Aim: to find the thickness of a film with (110) faces at which the density of states near the Fermi level of RuSi (CsCl type) reaches 0.435 states/eV per atom, within 0.010 states/eV per atom. Method: PBE calculations in VASP 6.6.1. The available settings are limited to 6.2, 8.3, 10.4 and 12.5 Å, and each run uses one of these.

An initial run at 12.5 Å returns 0.311 states/eV per atom.

Since the result at the extreme setting was already too low, the search continues on the one remaining side with 10.4 Å, which gives 0.374 states/eV per atom.

Right direction, insufficient step. Next run at 8.3 Å: 0.438 states/eV per atom.

This is within the tolerance, and the search ends.